## Searching crystals of space group P-3m1 for a crystal with the wanted volume per atom

I search 11 crystals of space group P-3m1 for a volume per atom of 13.78 Å³, within 0.50 Å³. Each candidate gets its own r2SCAN+rVV10 calculation in the unnamed code. For each candidate, the mean atomic mass is already known. The table gives it.

```
candidate  mean atomic mass (u)
PbSb4Te7                 132.29
Al3Ni2Rh                  50.21
Sn2SeS3                   68.76
Al2PN                     24.74
Hf2TiSe6                  97.63
Sc2Ge2Se5                 70.00
YSc2N3                    36.81
Al3Ni2                    39.67
Ge2Sb2O5                  52.09
AlBP2                     24.93
SrCaCu2P2                 52.79
```

The choice follows a trend from earlier results for crystals of space group P-3m1: a higher mean atomic mass mostly comes with a larger volume per atom.

1. Sc2Ge2Se5 goes first, at 23.33 Å³.
2. Since the result lies above the target, I pick AlBP2, whose mean atomic mass is lower at 24.93 u. It gives 13.81 Å³.

This lies within the tolerance, so the search ends with this crystal after two runs.